Selecting among crystals of space group C2/m by minimum direct gap

Here the aim is to find, among 16 crystals of space group C2/m, one with a minimum direct gap of 1.984 eV, within 0.100 eV. The calculations use PBEsol in Quantum ESPRESSO 7.5 and cover one candidate at a time. Before these calculations, the structures were relaxed with PBE. The following table gives the mean atomic mass of every candidate. This property is known in advance.

| candidate | mean atomic mass (u) |
|---|---|
| Ba2LaNbO6 | 60.2 |
| Sc3AlN4 | 27.2 |
| ScGaO3 | 32.5 |
| Al2O3 | 20.4 |
| ZrSiSn2O8 | 40.4 |
| SiGe3O8 | 31.2 |
| TaNbO5 | 50.6 |
| HfSiSn2O8 | 47.7 |
| Na5LiF6 | 19.7 |
| ZnSnO3 | 46.4 |
| TaSbO5 | 54.7 |
| Si3SnO8 | 27.6 |
| Mg2As2O7 | 28.2 |
| V2Zn2O7 | 31.3 |
| Y2Si2O7 | 31.5 |
| ScAlO3 | 24.0 |

The choice is guided by earlier results. For crystals of space group C2/m, those with a higher mean atomic mass mostly show a smaller minimum direct gap.

The search starts with ScAlO3. It gives 4.015 eV.

The result is too high. The next candidate is ZrSiSn2O8, with a higher mean atomic mass of 40.4 u. It gives 2.054 eV.

The value is close enough to 1.984 eV. This crystal is therefore the answer.